### Locating the strain along [0001] under uniaxial stress at which Al5Mo (P6_322) reaches a set mean nearest-neighbour distance

Target: a mean nearest-neighbour distance of 2.79 Å for Al5Mo (P6_322), give or take 0.01 Å. The setting to find is the strain along [0001] under uniaxial stress. Calculations are done with PET-OMat-S in UPET. The available settings are -2, -1, 0, +1 and +2 %. There are no runs at any other setting.

The first calculation, at 0 %, yields 2.76 Å. Current value: too low. The physics says that stretching a crystal usually moves its atoms apart, so the next setting is +2 %, and it yields 2.79 Å. This lies within the tolerance of the target, and the search is done.